The question: at which strain along [111] under uniaxial stress does the minimum optical phonon frequency of AcH2 (fluorite) reach 712.0 cm⁻¹, within 0.7 cm⁻¹? Calculations with SevenNet-l3i5 in SevenNet 0.13.0 answer it. Only the settings -2.25, -1.5, -0.75 and 0 % are open to us.

The first run, at 0 %, gives 703.7 cm⁻¹. The search starts at the edge of the range of settings. That first value is already too low. So every remaining candidate lies on one side. Next comes −1.5 %. The result is 710.5 cm⁻¹. The direction was correct. The step was too short. At −2.25 %, further along, the value is 714.2 cm⁻¹. The search ends without a match. Settings −2.25 % and −1.5 % sit next to each other. Their results enclose 712.0 cm⁻¹. Neither is close enough. The best run is −1.5 %, giving 710.5 cm⁻¹. A linear estimate places the target at about −1.80 %.